Screening crystals that contain indium by band gap

We look for a crystal among 12 crystals that contain indium with a band gap of 3.150 eV. A deviation of up to 0.050 eV is accepted. Each candidate is calculated separately with VASP 6.6.1 at the HSEsol level. Before these calculations, all structures had been relaxed with PBE+D3(BJ).

The table below gives the known mean atomic mass of each candidate.

\begin{tabular}{lrr}
\hline
candidate & structure & mean atomic mass (u) \\
\hline
In2SeS & P-3m1 & 85 \\
GaInSe2 & R3m & 86 \\
GaInS2 & P6\_3mc & 62 \\
In4Te2SeS & P3m1 & 103 \\
InAuBr4 & C2/m & 105 \\
GaInS2 & P-3m1 & 62 \\
AlIn2B3N6 & P-6 & 31 \\
GaInSe2 & P6\_3mc & 86 \\
In4TeSe2S & P3m1 & 97 \\
GaInTe2 & P6\_3mc & 110 \\
Ga2In2Se3S & P3m1 & 80 \\
In2Sb2Te5Se & Cm & 119 \\
\hline
\end{tabular}

In earlier results for crystals that contain indium, candidates whose mean atomic mass is higher mostly have a band gap that is smaller. We rely on this when choosing.

For GaInSe2 (R3m), the first candidate, we get 1.010 eV. This is too low. So we pick a crystal with a lower mean atomic mass: GaInS2 (P6_3mc), at 62 u. It gives 1.807 eV. Since the value is too low, we look for a lower mean atomic mass. AlIn2B3N6 has 31 u. It gives 3.130 eV. The result is close enough to the target. So this crystal is the one we wanted.